### Which of the crystals that contain aluminium meets an elastic constant C11 target

Target elastic constant C11 94.6 GPa, tolerance 9.0 GPa, among 11 crystals that contain aluminium. Calculations one candidate at a time, SevenNet-l3i5 in SevenNet.

Mean nearest-neighbour distance of each candidate, from earlier calculations:

| candidate | structure | mean nearest-neighbour distance (Å) |
|---|---|---|
| Al7Co4Rh3 | P3m1 | 2.4749 |
| AlInAu | half-Heusler | 2.7701 |
| AlGaIn2O6 | R3 | 1.9810 |
| ScAl | CsCl type | 2.9275 |
| LuSc2AlO6 | R3 | 2.0015 |
| AlGaIn2S6 | P-6m2 | 2.4632 |
| Al2CoAg | P4/mmm | 2.5626 |
| AlGa4As4N | I-4m2 | 2.3556 |
| Sc4AlGeC2 | P-6m2 | 2.4715 |
| LaYAl2O6 | Fm-3m | 2.0400 |
| TiAlO3 | R3c | 1.9148 |

For crystals that contain aluminium, mean nearest-neighbour distance and elastic constant C11 have mostly moved in opposite directions in earlier results: a larger mean nearest-neighbour distance, a lower elastic constant C11. Candidates are picked accordingly. Run 1: Sc4AlGeC2. Result 173.4 GPa. The result is too high. The next candidate is AlInAu, with a larger mean nearest-neighbour distance of 2.7701 Å. It gives 97.8 GPa. This crystal meets the target within tolerance, found after two runs. End of search.